The aim is to find which of 12 crystals that contain antimony has a longitudinal speed of sound of 3.99 km/s, to within 0.05 km/s. The longitudinal speed of sound is calculated for one candidate at a time with MACE-MPA-0 in MACE 0.3.16. The candidates are listed below with their mean atomic mass, which is already known.

\begin{tabular}{lrr}
\hline
candidate & structure & mean atomic mass (u) \\
\hline
AlGaSbP & P222\_1 & 62 \\
Al7BSb4As4 & Pm & 62 \\
Ga3SbP2 & P3m1 & 65 \\
InSb2BrO4 & P4/mmm & 63 \\
Zr5Bi3Sb & P6\_3/mcm & 134 \\
Ga10SbAsP8 & Pm & 57 \\
Al2In2Sb3As & Cmm2 & 90 \\
SbO & Pm-3m & 69 \\
AlGaIn2Sb4 & P-42m & 102 \\
La3Sb2S & P-3m1 & 115 \\
AlGa2BSb4 & Cm & 83 \\
BiSbTe2S & Cm & 124 \\
\hline
\end{tabular}

In earlier results for crystals that contain antimony, those with a higher mean atomic mass have mostly had a lower longitudinal speed of sound. This trend, which holds for crystals that contain antimony, is used to guide the choice.

First, AlGaIn2Sb4 is calculated: 3.78 km/s. Too low, so Al2In2Sb3As is chosen next for its lower mean atomic mass of 90 u. Its result is 3.99 km/s. This is the crystal that matches 3.99 km/s, so the search finishes here.